Objective: a volume per atom of 23.95 Å³ ± 0.20 Å³ for ZnCd3Se4 (Pmm2), reached by adjusting the share of Se replaced by S. Method: PET-OMat-S+D3(BJ), run in UPET 0.3.1. The search is confined to 0, 25, 50, 75 and 100 %, since runs are possible at these settings only.

The first run, at 100 %, gives 23.62 Å³. With 75 %, the next run gives 24.48 Å³. This follows from the first run, which used the outermost setting and returned a value that was too low, so only one side of the range was left to search. No available setting meets the target. Settings 75 % and 100 % are adjacent and bracket 23.95 Å³, yet both miss it by more than the tolerance. Closest result: 100 %, with 23.62 Å³. A straight line between the two results crosses the target near 90 %.